From a pool of 13 crystals of two elements, one candidate at a time is calculated with LDA in SIESTA, with the goal of finding a density of 7.287 g/cm³ to within 0.200 g/cm³.

The candidates and their known values of the mean atomic mass are given in the following table.

```json
[
  {"candidate": "Na3N", "structure": "P6_3/mmc", "mean atomic mass (u)": 20.7},
  {"candidate": "Sc2O3", "structure": "P-3m1", "mean atomic mass (u)": 27.6},
  {"candidate": "SnS2", "structure": "Fd-3m", "mean atomic mass (u)": 60.9},
  {"candidate": "InN", "structure": "zinc blende", "mean atomic mass (u)": 64.4},
  {"candidate": "AlN", "structure": "zinc blende", "mean atomic mass (u)": 20.5},
  {"candidate": "MoB", "structure": "Cmcm", "mean atomic mass (u)": 53.4},
  {"candidate": "HgS", "structure": "wurtzite", "mean atomic mass (u)": 116.3},
  {"candidate": "WO3", "structure": "P4/nmm", "mean atomic mass (u)": 58.0},
  {"candidate": "In2Te3", "structure": "R-3m", "mean atomic mass (u)": 122.5},
  {"candidate": "LiIn", "structure": "Fd-3m", "mean atomic mass (u)": 60.9},
  {"candidate": "CoGe2", "structure": "fluorite", "mean atomic mass (u)": 68.1},
  {"candidate": "VSe", "structure": "WC type", "mean atomic mass (u)": 65.0},
  {"candidate": "Li2O", "structure": "rutile", "mean atomic mass (u)": 10.0}
]
```

In the case of crystals of two elements, earlier work shows that a higher mean atomic mass is largely associated with a higher density, and the search is steered accordingly.

1. The first candidate, AlN, gives a density of 3.327 g/cm³.
2. The result is below the target, so CoGe2, with a higher mean atomic mass of 68.1 u, is calculated next and gives 7.911 g/cm³.
3. The result is above the target, so WO3, with a lower mean atomic mass of 58.0 u, is calculated next and gives 7.072 g/cm³.
4. Since the result lies below the target, the next candidate should have a higher mean atomic mass. The choice is SnS2 (60.9 u), giving 4.490 g/cm³.
5. The result for SnS2 moved away from the target, contrary to the rule of thumb, indicating that the mean atomic mass alone does not determine the outcome. The search therefore continues. With the value too low, a higher mean atomic mass is sought, and VSe (65.0 u) is selected. It returns 7.192 g/cm³.

This crystal thus satisfies the target, and the search ends after five runs in total.